# Adjustment of biaxial strain in the (0001) plane to reach a set density for ReMoSeS3 (P3m1)

For ReMoSeS3 (P3m1), the biaxial strain in the (0001) plane giving a density of 7.21 g/cm³, to within 0.02 g/cm³, was sought through a series of calculations with PBE+D3(BJ) in VASP. The available settings were limited to -1.5, 0, +1.5 and +3 %, and no runs were made at other values.

Starting at -1.5 %, the calculation returned 7.35 g/cm³. The result up to this point was too high. Because stretching a crystal usually lowers its density, the setting was changed to +1.5 %. This gave 7.10 g/cm³.

The straight line through the two most recent results crossed the target near +0.2 %. At 0 %, the nearest available setting, the result was 7.22 g/cm³. The result lay within the tolerance around the target of 7.21 g/cm³, so no further run was made.